The aim is to find the biaxial strain in the (001) plane that gives Si3GeO8 (Immm) a density of 4.67 g/cm³, to within 0.01 g/cm³. Runs with rigid-ion Morse in LAMMPS settle the question. Runs are available only at the following settings: -1.5, -0.75, 0, +0.75 and +1.5 %.

At 0 %, the starting point, the result is 4.57 g/cm³.
At this point the value is too low. We know that stretching a crystal usually lowers its density. Following that, the next choice is -1.5 %, and the result is 4.67 g/cm³.
That is within the tolerance, so the search ends here.